Problem: which of 13 crystals of two elements has a Young's modulus of 102.20 GPa within 6.00 GPa? The Young's modulus is calculated one candidate at a time with MACE-MPA-0 in MACE.

Earlier calculations give the following values of volume per atom for the candidates.

```
candidate,volume per atom (Å³)
GaPb2 (I4/mmm),27.64
SrO2 (I4/mmm),14.76
NiMo3 (P2/m),14.54
Pd3Pt2 (Immm),15.44
TiAl (NiAs type),16.45
Pd3Pt2 (C2/m),15.48
CoAg3 (P-6m2),16.40
LuAg (CsCl type),22.71
Ru3Ge (P6_3/mmc),14.06
CoPt (C2/m),13.48
InTe (rock salt),31.20
YIn3 (Cu3Au type),25.13
Hf4O (Pm-3m),17.96
```

The choice is guided by earlier results for crystals of two elements, in which a larger volume per atom was mostly accompanied by a lower Young's modulus.

Run 1: YIn3, 80.05 GPa. Since the value lies below the target, LuAg is chosen for its smaller volume per atom of 22.71 Å³. It yields 97.45 GPa. With this result the crystal matches the target of 102.20 GPa within the tolerance, and the search stops.